This entry records a search over pressure for InPd (CsCl type). The target is a density of 10.88 g/cm³, within 0.03 g/cm³, and each run is a PBEsol calculation in VASP. The available runs cover 0, 2.5, 5, 7.5 and 10 GPa and nothing in between.

Starting at 0 GPa, I obtain 10.71 g/cm³.

At this point the value was too low, and it is known that pressure raises the density. Following that, I tried 5 GPa, which gave 11.07 g/cm³.

A linear estimate gives about 2.4 GPa. The nearest available setting is 2.5 GPa, and there the value is 10.90 g/cm³.

At 2.5 GPa I get 10.90 g/cm³, which meets the target of 10.88 g/cm³. In total I made three runs.